Which strain along [100] under uniaxial stress brings the uniaxial stress of WMo3Te8 (Imm2) to 0.6 GPa within 0.1 GPa? rev-vdW-DF2 runs in VASP decide it. Only -1, -0.5, +0.5 and +1 % are available as settings.

Run 1, at +1 %, gives 1.1 GPa.

Because more stretching needs more tensile stress and the current value is too high, −0.5 % is tried next. It gives −0.6 GPa.

By a linear estimate the target lies at about +0.56 %. Next run at +0.5 %, the nearest setting: 0.6 GPa.

This is within tolerance, and the search ends after three runs.